Using r2SCAN in the unnamed code, we calculate the effective hole mass of 11 crystals that contain aluminium in sequence until one reaches 0.43 mₑ within 0.02 mₑ.

Earlier calculations give the minimum direct gap of each candidate:

| candidate | structure | minimum direct gap (eV) |
|---|---|---|
| Sc2AlBiO6 | P-6m2 | 2.32 |
| Y4AlGaAs6 | P3m1 | 0.79 |
| Al3AuAs2Se2 | P-4m2 | 1.04 |
| Ga3AlN4 | P3m1 | 2.80 |
| AlGa7N8 | Cm | 2.64 |
| GaAl3N4 | P-43m | 4.01 |
| AlIn6As7 | Cm | 0.37 |
| Al7Sb6As | R3m | 0.82 |
| AlIn2B3N6 | P31m | 2.44 |
| Sc4AlInN6 | C2 | 2.09 |
| Al3SbAs2 | Pm | 1.26 |

The choice of the next candidate follows a trend seen in earlier results for crystals that contain aluminium: a larger minimum direct gap mostly accompanies a larger effective hole mass.

1. First, Y4AlGaAs6 is calculated, yielding 0.26 mₑ.
2. To raise the result, the search moves to a larger minimum direct gap with Al3SbAs2 (1.26 eV), which gives 0.26 mₑ.
3. This is too low, so a crystal with a larger minimum direct gap follows: Sc2AlBiO6, with 2.32 eV. It gives 0.90 mₑ.
4. The value is too high. Next comes Sc4AlInN6, with a smaller minimum direct gap of 2.09 eV, giving 0.56 mₑ.

No remaining candidate has a minimum direct gap in the expected range of 1.26 eV to 2.09 eV, a range that follows from the results and the search rule together. The search therefore stops after four runs. The closest result is 0.56 mₑ, for Sc4AlInN6.